A crystal with the wanted refractive index, picked from crystals that contain magnesium

This search goes through 14 crystals that contain magnesium looking for a refractive index of 3.125 (tolerance 0.060). Each candidate is calculated on its own, using PBEsol in VASP 6.6.1. Earlier calculations give the minimum direct gap for all candidates, collected in this table.

\begin{tabular}{lr}
\hline
candidate & minimum direct gap (eV) \\
\hline
MgZn2Se2S (I-4m2) & 1.828 \\
SrMgFeH6 (F-43m) & 1.431 \\
Mg3Te2S (P3m1) & 1.601 \\
MgAgHBr2 (Pmmm) & 2.222 \\
Mg3ZnS4 (P-43m) & 2.865 \\
MgZnSe2 (P6\_3mc) & 1.560 \\
MgCdSi2P4 (I-4) & 1.334 \\
CaMgC2O6 (R-3) & 5.433 \\
Mg4CdS5 (I-4m2) & 2.597 \\
Mg7ZnO8 (Cmmm) & 3.817 \\
Mg2SeS (R3m) & 2.602 \\
MgHfSe3 (R-3) & 1.687 \\
MgZn3S4 (P-43m) & 2.299 \\
MgHF (half-Heusler) & 4.122 \\
\hline
\end{tabular}

In earlier results for crystals that contain magnesium, those with a larger minimum direct gap mostly showed a lower refractive index. So we lean on the minimum direct gap when choosing.

1. First candidate: MgZn3S4, with a refractive index of 2.351.
2. Too low, so we chose MgCdSi2P4, with a smaller minimum direct gap of 1.334 eV. It gives 3.149.

Good enough. MgCdSi2P4 comes out at 3.149, so we stop here after two runs.